Among 8 crystals of space group Immm that contain oxygen, we look for one with a formation energy of -1.958 eV/atom, to within 0.050 eV/atom. Candidates are calculated one after another with r2SCAN+rVV10 in the unnamed plane-wave code. For all candidates, the mean atomic mass is known in advance:

| candidate | mean atomic mass (u) |
|---|---|
| HfVSn2O8 | 50 |
| Si3GeSn4O16 | 37 |
| BaSrNi6O8 | 44 |
| BaSrCu6O8 | 46 |
| Ir3WO8 | 74 |
| Mg2ZnO3 | 27 |
| Ir3SiO8 | 61 |
| SiGe3Sn4O16 | 41 |

For crystals of space group Immm that contain oxygen, earlier results link mean atomic mass and formation energy: where the mean atomic mass is higher, the formation energy is mostly higher. This trend guides the choice. We start with Si3GeSn4O16 and obtain -2.206 eV/atom. Too low, so we move to a higher mean atomic mass. For BaSrNi6O8, with 44 u, the result is -1.470 eV/atom. Linear estimate for the mean atomic mass: about 39 u. The nearest remaining candidate, SiGe3Sn4O16 at 41 u, gives -1.985 eV/atom. This is the crystal sought. It was found after three runs.